Using PBEsol in Quantum ESPRESSO, I vary the biaxial strain in the (001) plane until the volume per atom of Al2GeSe (I-42d) is 24.26 Å³ to within 0.03 Å³. Runs are possible at 0, +1, +2 and +3 % and at no other setting.

Run 1 at +2 %: 24.06 Å³. Result is too low. From physics, stretching a crystal usually gives it more volume. Next I ran +3 %, and it gave 24.26 Å³. This is within tolerance, so the search ends after two runs.